Which biaxial strain in its plane gives MoSe2 (single layer) the wanted minimum direct gap

Runs with HSE06 in VASP 6.6.1 were used to locate the biaxial strain in its plane at which the minimum direct gap of MoSe2 (single layer) equals 2.28 eV to within 0.04 eV. The crystal structures were relaxed with PBE beforehand, and these calculations use those geometries. We can run the calculations at -3, -1.5, 0, +1.5 and +3 % and at no other setting.

The first run is at +3 % and gives 1.56 eV.

The opening run was at the limit of the settings and gave too low a value. All other settings are therefore on the same side, and 0 % came next. It returned 1.90 eV.

From the last two runs, a linear estimate lands at about -3.4 %. At -3 %, the closest setting available, the result is 2.30 eV.

That meets the target within the tolerance, and the search ends there.

The table below lists every run from the steps above in chronological order.

| strain (%) | minimum direct gap (eV) |
|---|---|
| 3 | 1.56 |
| 0 | 1.90 |
| -3 | 2.30 |